## Finding the pressure that gives K2ZrMoO6 (P4/mmm) the wanted lattice parameter a

The task here is to find the pressure at which K2ZrMoO6 (P4/mmm) has a lattice parameter a of 3.987 Å, allowing 0.003 Å either way. The calculations use PBEsol in SIESTA. The settings at which I am able to carry out runs are 0, 2, 4, 6 and 8 GPa.

The first run, at 0 GPa, gives 4.029 Å. My result is too high at this point. Since pressure usually shortens the lattice parameters, the next setting should be 2 GPa. It gives 4.014 Å.

From the last two runs, a straight line suggests about 5.6 GPa. I take 6 GPa, the nearest available setting, which gives 3.986 Å. With this I have reached 3.987 Å within the tolerance, after three runs in all.